Among 8 crystals of space group Fm-3m that contain vanadium, one with a longitudinal speed of sound of 4.5 km/s within 0.1 km/s is the goal. We compute the longitudinal speed of sound candidate by candidate with PET-OMAD-S in UPET. For each candidate, earlier calculations already provide the volume per atom. The following table summarises these values.

| candidate | volume per atom (Å³) |
|---|---|
| V3Mo | 13.5 |
| NbVIr6 | 14.1 |
| VW3 | 15.0 |
| VMo3 | 14.7 |
| VCr3 | 11.5 |
| Nb3V | 16.4 |
| Ta3V | 16.6 |
| TaV3 | 14.1 |

For crystals of space group Fm-3m that contain vanadium, earlier results link a larger volume per atom to a lower longitudinal speed of sound in most cases, and the search relies on this link.

For the first candidate, NbVIr6, the calculation gives 5.6 km/s.

To bring the result down, the next candidate is Nb3V, whose volume per atom of 16.4 Å³ is larger. It gives 4.5 km/s.

This meets the target of 4.5 km/s, so this crystal is the one sought.